This section determines the pressure for which the lattice parameter c of TiMoSiC (R3m) is 19.02 Å within 0.01 Å. All runs use r2SCAN in VASP 6.6.1. Runs are available at 0, 1.5, 3 and 6 GPa and at no intermediate or further settings.

The first run, at 0 GPa, gives 19.15 Å.

Because pressure usually shortens the lattice parameters, a value that is too high indicates which side to search. The next setting was 3 GPa, and the result was 19.08 Å.

The straight line through the two most recent results crosses the target at about 5.6 GPa. At 6 GPa, the nearest setting available, the result is 19.02 Å.

With 19.02 Å at 6 GPa, the target is met after three runs.

For reference, the runs described above are collected in the table below in the order in which they were made.

```
pressure (GPa),c (Å)
0,19.15
3,19.08
6,19.02
```